Which of 11 crystals that contain silicon has a bulk modulus of 163 GPa, to within 8 GPa? To answer this, the bulk modulus is calculated with SevenNet-l3i5+D3(BJ) in SevenNet 0.13.0 for one candidate at a time.

The volume per atom of each candidate is known from earlier calculations and is listed below.

\begin{tabular}{lrr}
\hline
candidate & structure & volume per atom (Å³) \\
\hline
ZrHfSiGeO8 & Pm & 10.730 \\
In2SiGeO7 & Cm & 12.673 \\
SiO2 & P3\_221 & 12.615 \\
HfSiC2 & R3m & 13.054 \\
Si2SnO6 & C2 & 13.905 \\
Si2GeSnO8 & P2/m & 9.283 \\
HfZn4SiO8 & I-4 & 12.654 \\
Ti2Si3C5 & R3m & 11.184 \\
SiC & zinc blende & 10.266 \\
SiGe3O8 & C2/m & 9.089 \\
Mg2TiSiO6 & R3 & 9.573 \\
\hline
\end{tabular}

Previous results for crystals that contain silicon indicate that the bulk modulus is mostly lower where the volume per atom is larger. This relation informs the selection.

HfZn4SiO8 is calculated first and gives 115 GPa. Being too low, this value points to a crystal with a smaller volume per atom. Ti2Si3C5, with 11.184 Å³, is calculated next and gives 163 GPa. This crystal thus satisfies the criterion, and the search ends here.